We want to find the biaxial strain in the (0001) plane at which Al3B3SbP2N3 (P31m) has a mean nearest-neighbour distance of 1.812 Å, within 0.001 Å. The runs are done with r2SCAN in VASP. Keep in mind that calculations are available only at -0.75, 0, +0.75 and +1.5 %, so the answer has to be one of these settings.

A first run at 0 % gives 1.801 Å. So far the result is too low. Recall that stretching a crystal usually moves its atoms apart. Following that, we try +0.75 % next and obtain 1.807 Å. From the last two runs, a linear estimate gives roughly +1.38 %. The closest available choice is +1.5 %, where we find 1.812 Å. The result lies within the tolerance, and we are done.